A target electron affinity of 5.045 eV, with a tolerance of 0.006 eV, is set for ZrHf2S6 (single layer). The required share of S replaced by Se is located by calculations with PBE in SIESTA. Before these calculations, the structures were relaxed with PBEsol. Runs are possible only at the following settings: 0, 16.7, 58.3, 91.7 and 100 %.

The first run, at 100 %, gives 5.003 eV. 58.3 % was chosen next and gave 5.081 eV. It was selected because the first run, made at an extreme setting, gave a value that was too low, which leaves only the settings on one side. The last two runs, joined by a straight line, point to about 77.5 %. The nearest setting that can be used is 91.7 %, where 5.044 eV is found. The result is close enough to 5.045 eV, so the search is ended. In total, three runs were made.